This section looks for a minimum direct gap of 1.10 eV among 11 crystals of three elements, with a tolerance of 0.10 eV. Calculations use AK13 in VASP and are done one by one. Relaxation of the structures was done earlier with r2SCAN, not with the method used here.

The table below gives the known mean atomic mass for each candidate.

| candidate | structure | mean atomic mass (u) |
|---|---|---|
| Ca2MgO3 | P-3m1 | 25.41 |
| In2AsP | I-42d | 83.88 |
| Al2TeSe4 | I4/m | 71.06 |
| Ca2CdO3 | P-3m1 | 40.09 |
| PbTiO3 | P4mm | 60.61 |
| Ga3AlAs4 | P3m1 | 66.98 |
| NbRuP | half-Heusler | 74.98 |
| SiGe3O8 | Pmmm | 31.16 |
| BaTiO3 | P4mm | 46.64 |
| CaSnO3 | R-3 | 41.36 |
| Sc2AlN3 | P-3m1 | 26.49 |

Earlier results for crystals of three elements show that those with a higher mean atomic mass mostly have a smaller minimum direct gap. This guides the choice. First candidate: SiGe3O8. Result: 3.29 eV. To bring the value down, a crystal with a higher mean atomic mass is chosen. This is PbTiO3 (60.61 u), which gives 2.97 eV. The value is above the target, so we pick a higher mean atomic mass. In2AsP has 83.88 u and gives 1.12 eV. This meets the target of 1.10 eV. The search ends here.